The task is to find, among 15 crystals that contain niobium, a crystal whose mean nearest-neighbour distance is 2.54 Å within 0.03 Å. We use PBE in the unnamed code and calculate one candidate after the other.

Before starting, here is the mean atomic mass of every candidate:

```
candidate	structure	mean atomic mass (u)
Nb2CN	C2/m	53
Zr3NbO8	Pmm2	41
Ba2NbPbO6	Amm2	67
NbAlO4	Pnc2	31
HfNbN2	Pmma	75
BaSrNb2O6	P4/mmm	51
BaCaNb2O6	P4/mmm	46
Nb2MoN3	Immm	54
TaNbP2	Pc	84
NbMoO4	Cmmm	42
Ti2NbAl8	Cm	37
Li7NbO6	R3	17
TaNbAl4Co6	Pmm2	61
NbFeO4	I-4m2	35
NbMoAs2	P-3m1	85
```

Among crystals that contain niobium, earlier results show the mean nearest-neighbour distance mostly rising with the mean atomic mass: a higher mean atomic mass usually means a larger mean nearest-neighbour distance. This guides the search.

We start with Li7NbO6. Its mean nearest-neighbour distance is 1.93 Å. The value is too low, so we choose Ba2NbPbO6, which has a higher mean atomic mass of 67 u. The calculation gives 2.14 Å. That is too low, so the next candidate should have a higher mean atomic mass: NbMoAs2, with 85 u. It gives 2.59 Å. Drawing a straight line through the last two points, we expect the target at a mean atomic mass of about 83 u. We pick TaNbP2, whose mean atomic mass of 84 u is nearest, and get 2.54 Å. The result is within the tolerance, and this crystal is the one the search was after.